## Pressure and the volume per atom of AlBN2 (P3m1)

For AlBN2 (P3m1), the pressure is sought that gives a volume per atom of 7.960 Å³ to within 0.020 Å³. Each setting is evaluated with PET-OMat-S+D3(BJ) in UPET 0.3.1. Runs can be carried out at 0, 4, 8 and 16 GPa, and at no other settings.

For the first run, at 0 GPa, the value obtained is 8.202 Å³.

As the result is too high and pressure lowers the volume per atom, the search moves to 4 GPa. That run gives 8.075 Å³.

A straight line through the last two runs reaches the target at about 7.6 GPa. The nearest available setting is 8 GPa, which gives 7.958 Å³.

This lies within the tolerance, and the search ends.